To answer at which biaxial strain in the (001) plane the maximum zone-centre phonon frequency without LO shift of Zr2Ag (I4/mmm) reaches 192.8 cm⁻¹ within 0.5 cm⁻¹, runs with PET-OMat-S in UPET are carried out. Within this work, runs are possible at -0.75, 0, +0.75 and +1.5 % and at no other settings.

A first run is made at -0.75 % and gives 187.3 cm⁻¹. Because the opening run already used the outermost setting and came out too low, the search could move in one direction only. The next run used 0 %, with the result 192.7 cm⁻¹. This is within the tolerance, so the search ends here.